The question is which pressure brings the minimum direct gap of Al2Ga2GeO8 (C2/m) to 3.331 eV, within 0.020 eV. Calculations with PBEsol in VASP 6.6.1 answer it. The set of possible settings is limited to 0, 1.5, 3 and 6 GPa.

The first run, at 3 GPa, gives 3.178 eV.

That is too low. The direction is not yet clear, so a second run follows at 6 GPa. It gives 3.333 eV. This meets the target of 3.331 eV within the tolerance. The search stops after two runs.